At which strain along [0001] under uniaxial stress does the minimum direct gap of GeC (P6_3mc) come to 3.466 eV, within 0.030 eV? Calculations with RS-DDH in the unnamed code answer this. All calculations start from structures that had already been relaxed with r2SCAN. Runs are available only at the following settings: -4.5, -3, -1.5 and 0 %.

The first run, at 0 %, gives 4.151 eV.

A first run at the edge of the range gave too high a value. There is nothing further out to try, so the search moves inward to -1.5 %, which yields 4.009 eV.

The last step went the right way but not far enough, so the next run goes further, to -4.5 %. It gives 3.484 eV.

This is close enough to 3.466 eV, so no further runs are needed.

All runs from this section are collected below, in the order in which they were made.

```
strain (%)  minimum direct gap (eV)
0                             4.151
-1.5                          4.009
-4.5                          3.484
```